The task here is to find the biaxial strain in the (001) plane that brings the mean nearest-neighbour distance of Al7InN8 (P4/mmm) to 1.970 Å, with a tolerance of 0.001 Å. The answer comes from calculations with PET-MAD-S 1.6 using UPET. Calculations are available only at the following settings: 0, +1, +2 and +3 %.

At +1 %, the first calculation gives 1.978 Å. The value is too high. Since one run cannot tell us in which direction to move, we try a second setting, +3 %, and obtain 1.963 Å.

Taking the last two runs and joining them with a straight line, we expect the target at roughly +2.1 %. The closest available setting, +2 %, gives 1.970 Å. This is within the tolerance of the target, so the search ends here.